This search targets a density of states near the Fermi level of 0.720 states/eV per atom, within 0.009 states/eV per atom, for TaNbC2 (P-6m2). The variable is the share of Nb replaced by W, and PBE calculations in CP2K 2026.2 supply each value. The structures we use had previously been relaxed with a different method, r2SCAN. Only the settings 0, 33.3, 66.7 and 100 % enter the calculations, so the answer must come from among them.

We begin at 0 % and obtain 0.741 states/eV per atom. With the first run at the edge of the range and its value too high, every remaining candidate lies on one side. The search turns to 33.3 % and obtains 0.698 states/eV per atom. The neighbouring settings 0 % and 33.3 % give results on either side of 0.720 states/eV per atom, but neither falls within the tolerance. The closer of the two is 0 %, with 0.741 states/eV per atom. A straight line between the two results reaches the target at about 16 %.